## Which of the crystals that contain tantalum meets a target Young's modulus

The aim is to find, among 11 crystals that contain tantalum, one with a Young's modulus of 417.57 GPa, within 10.00 GPa. Candidates are calculated one by one with SevenNet-l3i5 in SevenNet.

For each candidate, the volume per atom from earlier calculations is as follows:

```
candidate  structure  volume per atom (Å³)
Ta2As3          C2/m                19.103
Ta4VN5          I4/m                10.543
TaNb2P3         Amm2                16.038
Ta3Al3N8         P-6                14.215
TaNbP2            Cm                16.042
TaAlN2         P-3m1                 9.759
TaNb2C3         Amm2                11.727
BaTaNO2         P4mm                14.467
TaNbVC3         P3m1                10.676
TaPO            C2/m                19.230
Ta4C5           I4/m                12.217
```

For crystals that contain tantalum, earlier results show volume per atom and Young's modulus mostly moving in opposite directions. A larger volume per atom therefore points to a lower Young's modulus. The first candidate is TaNbVC3, with a Young's modulus of 402.07 GPa. The value falls short of the target, which points to a smaller volume per atom. Ta4VN5, with 10.543 Å³, gives 197.29 GPa. The value of Ta4VN5 went the wrong way, so the volume per atom does not settle the result on its own. The search continues. A smaller volume per atom should raise the result, so TaAlN2 (9.759 Å³) follows and gives 424.23 GPa. The search ends here. This crystal meets the target of 417.57 GPa.